### Matching a wanted shear modulus within crystals that contain lithium

I wanted to find, among 12 crystals that contain lithium, one with a shear modulus of 22.56 GPa give or take 2.00 GPa. Each candidate was calculated in turn with SevenNet-l3i5 in SevenNet. From earlier calculations I already had the formation energy of each candidate:

```
candidate          structure  formation energy (eV/atom)
NaLiBi2O6                 R3                     -1.1739
Li4Ta3NbGe4O20            Pm                     -2.2872
LiHf4CuS8              F-43m                     -1.4390
Li2AlGaO4                 Pc                     -2.3869
Li4VMnCo2P4            I-42m                     -0.6740
LiScF4                  R-3m                     -3.5534
Sr3LiTaO6               R-3c                     -2.8289
Li3La2YO6               C2/m                     -2.7646
Li2LuInO4              I-4m2                     -2.3702
LiGaS2                  P3m1                     -0.7247
KLiTa2O6                Cmmm                     -2.6147
NaLiS           half-Heusler                     -1.1472
```

I chose the next candidate using a trend from earlier results: for crystals that contain lithium, a higher formation energy mostly means a lower shear modulus.

The first candidate is NaLiS, and its shear modulus comes out as 11.70 GPa. To bring the value up, NaLiBi2O6 is chosen for its lower formation energy (-1.1739 eV/atom). Result: 20.73 GPa. That matches 22.56 GPa, so this is the crystal I was after, found in two runs.